Identification of a crystal with the required density among crystals of space group Pm

Sought is the crystal among 13 crystals of space group Pm with a density of 7.35 g/cm³, within 0.10 g/cm³. The density is calculated one candidate at a time with PET-OMat-S+D3(BJ) in UPET.

Each candidate is listed below together with its known mean atomic mass.

| candidate | mean atomic mass (u) |
|---|---|
| PtSnSe3S | 97 |
| W3MoTe2SeS5 | 95 |
| Zr2Se3S3 | 64 |
| AlIn3N4 | 53 |
| AlIn3P4 | 62 |
| GaIn3Se2S2 | 80 |
| MoSeS | 69 |
| MgHgSe2 | 96 |
| Al3BN4 | 18 |
| Bi3As5Te6 | 126 |
| Bi3SbTe6 | 151 |
| Bi5As3Te6 | 145 |
| AlIn3As4 | 84 |

In choosing among the candidates, use is made of the observation that, for crystals of space group Pm, a higher mean atomic mass mostly goes with a higher density. For MoSeS, the first candidate, the density comes out as 6.17 g/cm³. The result is too low. PtSnSe3S, whose mean atomic mass is higher at 97 u, follows and gives 7.41 g/cm³. The crystal sought is thus identified after two runs.